### Selecting from crystals that contain titanium by formation energy

The question here is which of 12 crystals that contain titanium has a formation energy of -0.5875 eV/atom, within 0.0600 eV/atom. The formation energy is calculated for one candidate at a time with PET-OMat-S in UPET.

The following table gives the mean nearest-neighbour distance of the candidates, taken from calculations made earlier.

```
candidate   structure  mean nearest-neighbour distance (Å)
ZrTi6CrC4       P-6m2                               2.2437
TiTa2WC2N2       P3m1                               2.2040
TiW2           I4/mmm                               2.7248
TiV2W         Heusler                               2.6828
ZrTiSi4          F222                               2.6080
BaTiInSi2        Cmmm                               2.7425
ZrHfTi2N4        Cmmm                               2.2050
TiNbC2           R-3m                               2.2011
BaTiS3       P6_3/mmc                               2.6312
TiV2Fe3         P-3m1                               2.4838
Ti3W3C5            Cm                               2.0815
TiGe            P2_13                               2.6372
```

In earlier results for crystals that contain titanium, crystals whose mean nearest-neighbour distance is larger mostly have a formation energy that is higher, which serves as a guide for the selection.

The first calculation, for TiNbC2, yields -0.7326 eV/atom. The result falls short of the target, so the search moves to ZrTi6CrC4, whose mean nearest-neighbour distance of 2.2437 Å is larger. It gives -0.5624 eV/atom. This crystal is therefore the one the search was looking for, and the search ends after two runs.